For Ca3Hf3Cd2C2 (P-4m2), the biaxial strain in the (001) plane is to be found at which the strain normal to the plane equals -1.1 % to within 0.2 %. The question is answered by calculations with r2SCAN, using VASP. No settings other than -3, -1.5, +1.5 and +3 % were considered in the calculations.

A first run is made at -1.5 %. It gives 1.3 %. The next run used +1.5 %, which gave -1.2 %. This setting was chosen on the side indicated by physics, since a crystal that is stretched in a plane usually gets thinner across it and the preceding value was too high. The deviation from the target is within the tolerance. The search was therefore closed.